This section searches for the biaxial strain in the (001) plane at which BaSn2PbO6 (Amm2) has a mean nearest-neighbour distance of 2.1605 Å, within 0.0006 Å. The runs use PBEsol in the unnamed plane-wave code. At present, the runs are limited to -1, -0.5, 0, +0.5 and +1 %.

The first run, at +0.5 %, gives 2.1634 Å. The value so far is too high. Since stretching a crystal usually moves its atoms apart, the next run uses 0 %, which gives 2.1604 Å. With the target of 2.1605 Å met within the tolerance, the search ends. By interpolation, the setting for exactly 2.1605 Å is about +0.017 %.